Picking a crystal from crystals that contain arsenic by its band gap

The task is to pick out, among 12 crystals that contain arsenic, one with a band gap of 1.994 eV, within 0.050 eV. Each candidate is calculated in turn with PBEsol0 in VASP. Before these calculations, the crystal structures had been relaxed with a different method, PBEsol.

Each candidate comes with a known mean atomic mass, collected in the table below.

```
candidate,mean atomic mass (u)
GaAs (wurtzite),72.32
In2SbAs (P3m1),106.58
Ga3As2P (I-4m2),65.00
Na2Mg2SbAs (Pccm),48.55
NaMgAs (P4/nmm),40.74
Al2Ga2AsP3 (Amm2),45.16
Al2In6Sb7As (Cm),104.38
Al3SbAsP (Imm2),51.43
Ga4InAs5 (I-4),76.83
Al2InAsP2 (P3m1),50.94
Al4In4Sb7As (Fmm2),93.40
AlGa3AsP3 (Amm2),50.50
```

In earlier calculations on crystals that contain arsenic, a higher mean atomic mass has mostly been accompanied by a smaller band gap, which gives the search a sensible direction.

The search starts with Ga4InAs5, which gives 1.686 eV.

Since the value is below the target, the search moves to a crystal with a lower mean atomic mass, namely Ga3As2P (65.00 u), which gives 2.322 eV.

A straight line through the last two results puts the target at a mean atomic mass of about 71.10 u. Of the crystals left, GaAs comes closest with 72.32 u, and it gives 1.968 eV.

This result is close enough to the target of 1.994 eV, which makes this crystal the one sought.